I wanted to find the strain along [100] under uniaxial stress at which Sr2MgMoO6 (I4/m) has a band gap of 2.28 eV (tolerance 0.01 eV), so I ran CP2K with PBE at several settings. The structures themselves come from an earlier relaxation with PBEsol. The settings available to me are -2.4, -1.2, 0, +1.2 and +2.4 %, and nothing in between.

My first run, at 0 %, gave 2.33 eV. Since the value was too high and one run says nothing about the direction, I checked -1.2 % too and found 2.34 eV. Wrong direction. On the other side, at +1.2 %, I got 2.30 eV. A straight line through the last two runs reaches the target at about +2.4 %. The nearest setting I could use was +2.4 %, and it gave 2.28 eV. This is close enough to 2.28 eV, and the search ended with that run.